### Solution: choosing the pressure that gives Ta2S5 (Cmmm) its wanted density

Using PBEsol in GPAW, runs at several settings of pressure are made until the density of Ta2S5 (Cmmm) lies within 0.020 g/cm³ of 5.430 g/cm³. The setting must be one of 0, 1.5, 3 and 4.5 GPa, as no other runs are possible.

At 4.5 GPa, the first run gives 5.472 g/cm³. So far the result is too high, and pressure raises the density. This points to 1.5 GPa as the next setting. It gives 5.290 g/cm³. With the target between the results at 1.5 GPa and 4.5 GPa, a setting in between, 3 GPa, gives 5.383 g/cm³. Conclusion: no setting meets the target. 3 GPa and 4.5 GPa are neighbours, and the target of 5.430 g/cm³ falls between their results without either coming within the tolerance. Closest is 4.5 GPa at 5.472 g/cm³, and linear interpolation puts the target near 3.8 GPa.

Listed below, in order of execution, are the runs described so far.

```
pressure (GPa),density (g/cm³)
4.5,5.472
1.5,5.290
3,5.383
```